Search over strain along [010] under uniaxial stress for a target mean nearest-neighbour distance of Nb4AsP3 (C2)

The task is to find the strain along [010] under uniaxial stress at which Nb4AsP3 (C2) has a mean nearest-neighbour distance of 2.5467 Å, within 0.0008 Å. The calculations use PET-OMat-S in UPET. The available settings are limited to -2.4, -1.2, 0, +1.2 and +2.4 %.

A first calculation at 0 % yields 2.5558 Å. So far the value is too high. It is known that stretching a crystal usually moves its atoms apart. This points to -2.4 % as the next setting. The result is 2.5469 Å. This lies within the tolerance. The search ends after two runs.